Calculations with rigid-ion Morse, run in LAMMPS, are used to find the pressure at which SnSiO4 (Cmmm) has a lattice parameter c of 3.008 Å to within 0.002 Å. No settings other than 0, 2, 4 and 8 GPa are available for calculation.

The search starts at 0 GPa, which gives 3.016 Å. So far the value is too high. It is known that pressure usually shortens the lattice parameters. Accordingly, 4 GPa is tried next and gives 2.999 Å. From the last two runs, a linear estimate places the target at roughly 1.9 GPa. The run at 2 GPa, the nearest setting, yields 3.008 Å. This is within the tolerance, so the search ends.

For reference, the runs are tabulated here in the sequence in which they were made.

```
pressure (GPa)  c (Å)
0               3.016
4               2.999
2               3.008
```